Finding a crystal with a chosen Debye temperature among crystals of space group Pmn2_1

Which of these 9 crystals of space group Pmn2_1 has a Debye temperature of 324.8 K, within 10.0 K? We calculate the Debye temperature for one candidate at a time, using PBEsol in GPAW 26.7.0. Earlier calculations give us the mean nearest-neighbour distance of every candidate, listed here:

| candidate | mean nearest-neighbour distance (Å) |
|---|---|
| Pb2SeS | 2.947 |
| RuTeSe | 2.498 |
| Al2SbAs | 2.509 |
| FeTeS | 2.332 |
| OsTeSe | 2.504 |
| AlInSe2 | 2.504 |
| Ga2AsCl | 2.436 |
| CdPbSe2 | 2.811 |
| Al2AsP | 2.392 |

Earlier results for crystals of space group Pmn2_1 show that those with a larger mean nearest-neighbour distance mostly have a lower Debye temperature. We use this to guide our choice.

For Pb2SeS, the first one we try, the Debye temperature is 206.1 K.

To bring the value up, we go to a crystal with a smaller mean nearest-neighbour distance: CdPbSe2, at 2.811 Å. This gives 169.0 K.

CdPbSe2 moved us away from the target, which the rule of thumb did not predict. This shows that the mean nearest-neighbour distance is only part of the story. We continue the search. To bring the value up, we go to a crystal with a smaller mean nearest-neighbour distance: Al2SbAs, at 2.509 Å. This gives 323.6 K.

That is the crystal we wanted. The search ends here.